# Which biaxial strain in the (0001) plane gives the target in-plane stress in In2TeC (R3m)

Runs in VASP with PBE are used to find the biaxial strain in the (0001) plane at which the in-plane stress of In2TeC (R3m) comes to -2.661 GPa, to within 0.200 GPa. Runs are possible only at -2, -1, +1 and +2 %.

The first run, at +1 %, gives 1.134 GPa. -1 % is tried next because the value so far is too high and more stretching needs more tensile stress. The result is -1.265 GPa.

The last two runs, joined by a straight line, point to about -2.2 %. The run is made at -2 %, the nearest setting, and gives -2.676 GPa. That is within the tolerance, so the search ends here.